The target is a Fermi velocity of 10.318 ×10⁵ m/s for ZrN (rock salt). A deviation of up to 0.020 ×10⁵ m/s is acceptable. We change the pressure and calculate with optB88-vdW in VASP. Only the following settings can be chosen for a run: 0, 2.5, 5, 7.5 and 10 GPa.

At 0 GPa, the first calculation yields 9.978 ×10⁵ m/s. A result that is too low at the outermost setting leaves only one direction open. The subsequent run therefore used 5 GPa, for which the value was 10.149 ×10⁵ m/s. Let us use a straight line through the last two results. It suggests about 9.9 GPa. The closest setting we can run is 10 GPa. The result there is 10.308 ×10⁵ m/s. The result is close enough to the target of 10.318 ×10⁵ m/s. We can stop the search now.